Calculations with PBEsol in GPAW 26.7.0 were used to find at which share of Se replaced by S the lattice parameter b of In2TeSe (single layer) came to 21.11 Å, within 0.03 Å. The settings open to the runs were limited to 0, 33.3, 66.7 and 100 %.

The first run, at 66.7 %, gave 21.05 Å. Since the result was too low and a single run did not show the direction, 100 % was tried next. The value there was 20.90 Å. Since the value had moved away from the target, the next setting was 33.3 %, in the other direction. It gave 21.20 Å. No setting met the target. The target of 21.11 Å lay between the results for the neighbouring settings 33.3 % and 66.7 %, but neither result was within the tolerance. The closest was 66.7 %, with 21.05 Å. A straight line between the two results reaches the target at about 53 %.